Which of the crystals that contain gallium has the wanted band gap?

Our goal is a band gap of 2.029 eV, within 0.100 eV, among 14 crystals that contain gallium. We compute the band gap of one candidate after another with SCAN in VASP. The structures come from an earlier relaxation with r2SCAN.

Below we list the mean atomic mass of the candidates, known beforehand.

```json
[
  {"candidate": "Ga6Sb2AsP3 (Pm)", "mean atomic mass (u)": 69.14},
  {"candidate": "AlGa7Sb4As4 (Pm)", "mean atomic mass (u)": 81.36},
  {"candidate": "Li4AlGa3O8 (P1)", "mean atomic mass (u)": 24.49},
  {"candidate": "Nb2GaC (P6_3/mmc)", "mean atomic mass (u)": 66.89},
  {"candidate": "LaGa2 (P6/mmm)", "mean atomic mass (u)": 92.79},
  {"candidate": "AlGa2Sb3 (Imm2)", "mean atomic mass (u)": 88.62},
  {"candidate": "ScAl2GaN4 (P2/m)", "mean atomic mass (u)": 28.08},
  {"candidate": "AlGaInTe3 (C2/m)", "mean atomic mass (u)": 99.05},
  {"candidate": "Ga2O3 (C2/m)", "mean atomic mass (u)": 37.49},
  {"candidate": "AlGaCu2O4 (Imm2)", "mean atomic mass (u)": 35.97},
  {"candidate": "AlGa2SbAs2 (Cm)", "mean atomic mass (u)": 73.01},
  {"candidate": "AlGa2AsP2 (C222_1)", "mean atomic mass (u)": 50.55},
  {"candidate": "AlGa6InN8 (P1)", "mean atomic mass (u)": 42.01},
  {"candidate": "AlGaSbAs (P3m1)", "mean atomic mass (u)": 73.35}
]
```

Earlier results on crystals that contain gallium point to a trend: where the mean atomic mass is higher, the band gap is mostly smaller. This trend guides the choice.

First we calculate LaGa2, which gives a band gap of 0.000 eV. We need a higher value, so we choose AlGa2AsP2, with a lower mean atomic mass of 50.55 u. Its result is 1.742 eV. We fit a straight line to the last two results and read off a mean atomic mass of about 43.59 u. Next is AlGa6InN8, whose mean atomic mass of 42.01 u is closest. It gives 2.018 eV. The result lies within the tolerance of the target, which makes this the crystal we seek.